Goal: find, among 10 films that contain sulfur, a crystal whose ionisation energy is within 0.090 eV of 6.697 eV. The ionisation energy of each candidate is calculated separately with r2SCAN in VASP 6.6.1. The candidates and their mean nearest-neighbour distances, as obtained in earlier calculations, are as follows.

```json
[
  {"candidate": "ZnS(10-10)", "crystal structure": "wurtzite", "film": "6.6 Å", "mean nearest-neighbour distance (Å)": 2.2500},
  {"candidate": "PbSO3(010)", "crystal structure": "P2_1/m", "film": "10.8 Å", "mean nearest-neighbour distance (Å)": 1.7174},
  {"candidate": "Pb2TeS(11-20)", "crystal structure": "R-3m", "film": "4.4 Å", "mean nearest-neighbour distance (Å)": 2.7951},
  {"candidate": "NaYS2(11-20)", "crystal structure": "R-3m", "film": "5.9 Å", "mean nearest-neighbour distance (Å)": 2.6818},
  {"candidate": "Pb4TeSeS2(100)", "crystal structure": "C2/m", "film": "14.0 Å", "mean nearest-neighbour distance (Å)": 2.8232},
  {"candidate": "ZrS2(100)", "crystal structure": "Pca2_1", "film": "9.6 Å", "mean nearest-neighbour distance (Å)": 2.4675},
  {"candidate": "Zn2CdSeS2(100)", "crystal structure": "I-4m2", "film": "5.9 Å", "mean nearest-neighbour distance (Å)": 2.3579},
  {"candidate": "KLuS2(11-20)", "crystal structure": "R-3m", "film": "4.0 Å", "mean nearest-neighbour distance (Å)": 2.7074},
  {"candidate": "NaS(11-20)", "crystal structure": "P6_3/mmc", "film": "8.9 Å", "mean nearest-neighbour distance (Å)": 2.4491},
  {"candidate": "AlGaS3(001)", "crystal structure": "C2/m", "film": "6.8 Å", "mean nearest-neighbour distance (Å)": 2.2316}
]
```

Among films that contain sulfur, a larger mean nearest-neighbour distance has mostly gone with a lower ionisation energy in earlier results, and the search uses this as a guide.

The first candidate is Pb2TeS(11-20), with an ionisation energy of 4.954 eV. Below target, so the search moves to AlGaS3(001), with a smaller mean nearest-neighbour distance (2.2316 Å), and obtains 6.940 eV. Linear estimate from the last two results: a mean nearest-neighbour distance of about 2.3005 Å. Nearest remaining candidate: ZnS(10-10) (2.2500 Å). Result: 6.203 eV. After three runs, the search ends without a match. The results and the guiding rule place the required mean nearest-neighbour distance between 2.2316 Å and 2.2500 Å, but no untried candidate falls in that interval. The nearest value came from AlGaS3(001), with 6.940 eV.